### Biaxial strain in the (111) plane required for a given Fermi velocity in FeO (rock salt)

Calculations (WC, FLEUR) are used to find at which biaxial strain in the (111) plane the Fermi velocity of FeO (rock salt) equals 2.92 ×10⁵ m/s, to within 0.01 ×10⁵ m/s. The calculations used structures previously relaxed with PBEsol. The available settings are limited to 0, +0.8, +1.6 and +2.4 %.

A first run at 0 % gives 3.12 ×10⁵ m/s. With the first value too high and the first setting already at the edge of the range, all remaining candidates lie on one side. The run at +0.8 % followed, giving 3.06 ×10⁵ m/s. The linear estimate is about +2.67 %. Nearest setting: +2.4 %. Result: 2.92 ×10⁵ m/s. This meets the target of 2.92 ×10⁵ m/s within the tolerance. No further runs were made.